Screening crystals that contain magnesium for a specified formation energy

Which of 14 crystals that contain magnesium has a formation energy of -0.6841 eV/atom, within 0.0800 eV/atom? We calculate the formation energy with PBE in VASP, one candidate at a time. Previous calculations provide the mean nearest-neighbour distance of all candidates, and the following table summarizes them.

```
candidate   structure  mean nearest-neighbour distance (Å)
MgSnN2          I-42d                               2.0996
MgZnTe2        Pmc2_1                               2.7138
Mg2Zn2TeS3       Amm2                               2.4467
Mg2SiGeN4          Pc                               1.8535
Li2MgBi        P4/mmm                               3.1040
Mg3Zn4CdS8         Pm                               2.3949
MgCd3Se2S2       Cmm2                               2.5479
NaMgVO4          Cmcm                               1.8400
Mg3Zn2O5         R-3m                               2.1343
Mg3CdO4          C2/m                               2.1332
Ca2MgZn2O5        R3m                               2.0399
Mg2ZrO4        spinel                               2.0261
Mg3CdS4         Pm-3m                               2.6552
Mg2CdO3          P3m1                               2.0193
```

For crystals that contain magnesium, previous results indicate that mean nearest-neighbour distance and formation energy mostly rise together, so that a larger mean nearest-neighbour distance points to a higher formation energy. This serves as a guide in the search.

The search starts with Mg3Zn4CdS8. Its formation energy is -0.9987 eV/atom.

This result is too low, so we turn to a crystal with a larger mean nearest-neighbour distance: MgCd3Se2S2, whose mean nearest-neighbour distance is 2.5479 Å. It gives -0.7970 eV/atom.

A straight line through the last two results puts the target at a mean nearest-neighbour distance of about 2.6335 Å. Among the remaining candidates, Mg3CdS4 comes nearest (2.6552 Å), and it gives -1.1748 eV/atom.

The rule of thumb fails for Mg3CdS4, whose result lies further from the target. The mean nearest-neighbour distance therefore does not determine everything, and we carry on. We are below the target and move to MgZnTe2, whose mean nearest-neighbour distance of 2.7138 Å is larger. This gives -0.6550 eV/atom.

The result meets the target of -0.6841 eV/atom, so this crystal is the one sought.